The aim is to find, among 11 crystals that contain tantalum, a crystal whose density is 14.818 g/cm³ within 0.300 g/cm³. Each candidate is calculated in turn with PET-OMAD-S in UPET.

Each candidate comes with a known mean atomic mass:

| candidate | structure | mean atomic mass (u) |
|---|---|---|
| Ta2NbMoP4 | P3m1 | 84.33 |
| LiTaSe3 | R-3c | 84.96 |
| Hf3Ta2 | P3m1 | 179.47 |
| LuTa3O9 | P2_1/m | 66.29 |
| TaP2 | I4/mmm | 80.97 |
| Ta2CN | Pmma | 96.98 |
| TaMoSi2Ge2 | Cm | 79.72 |
| TaAgP2 | R-3m | 87.69 |
| TiTaCu2 | P-6m2 | 88.98 |
| LaYTa2O8 | P2 | 59.81 |
| Ta2Nb2C3 | R3m | 83.39 |

Within crystals that contain tantalum, mean atomic mass and density mostly rise together in earlier results, with a higher mean atomic mass giving a higher density. This guides which candidate comes next. Calculated first, Ta2NbMoP4 gives a density of 9.272 g/cm³. The result is too low. Next is Hf3Ta2, whose mean atomic mass is higher at 179.47 u, and it gives 14.904 g/cm³. Its result matches the target of 14.818 g/cm³ within the tolerance, and the search stops after two runs.